# Screening crystals of three elements for a chosen mean nearest-neighbour distance

Using PBEsol+D3 in SIESTA 5.4.2, we calculate the mean nearest-neighbour distance of 9 crystals of three elements one at a time until we find one that reaches 2.471 Å within 0.020 Å. We already know the mean atomic mass of all the candidates, and it is given in the following table.

```
candidate,mean atomic mass (u)
In3AsP2 (C222_1),80.2
Hg2SeS (P3m1),128.1
Ga2TeSe (P3m1),86.5
MgZnO2 (Cm),30.4
ZnIn2O4 (spinel),51.3
Ca2AuN (Cmcm),72.8
Zn2In2O5 (P6_3/mmc),48.9
Mg4SeO3 (Pm-3m),28.0
SrMgO4 (I422),29.3
```

Among crystals of three elements, a higher mean atomic mass has mostly gone together with a larger mean nearest-neighbour distance in earlier results. We use this trend to decide which candidate to try next.

1. Beginning with Zn2In2O5, we find a mean nearest-neighbour distance of 2.015 Å.
2. Since the value is too low, the search turns to a higher mean atomic mass, choosing In3AsP2 (80.2 u). It gives 2.561 Å.
3. A straight line through the last two results puts the target at a mean atomic mass of about 75.0 u. Of the crystals left, Ca2AuN comes nearest, with 72.8 u, and it gives 2.482 Å.

The result lies close enough to the target of 2.471 Å, and this crystal is therefore the one sought.